The task here is to find, among 8 crystals with the rock-salt structure that contain sulfur, a crystal whose longitudinal speed of sound is 5.609 km/s within 0.060 km/s. Each candidate is calculated in turn with PET-MAD-S 1.6 in UPET 0.3.1. For each candidate, the mean nearest-neighbour distance is already known from earlier calculations, and we list it below.

| candidate | mean nearest-neighbour distance (Å) |
|---|---|
| LuS | 2.6867 |
| PbS | 2.9916 |
| MgS | 2.6036 |
| LaS | 2.9471 |
| GeS | 2.7094 |
| YS | 2.7668 |
| InS | 2.8185 |
| SnS | 2.9140 |

Earlier results for crystals with the rock-salt structure that contain sulfur show that those with a larger mean nearest-neighbour distance mostly have a lower longitudinal speed of sound. We use this to guide the choice among the candidates. Our first calculation is for SnS, and the result is 4.296 km/s. This is too low, so the next candidate should have a smaller mean nearest-neighbour distance. We take YS, with a mean nearest-neighbour distance of 2.7668 Å, and obtain 5.604 km/s. The value for YS, 5.604 km/s, meets the target of 5.609 km/s. In total, two runs were needed.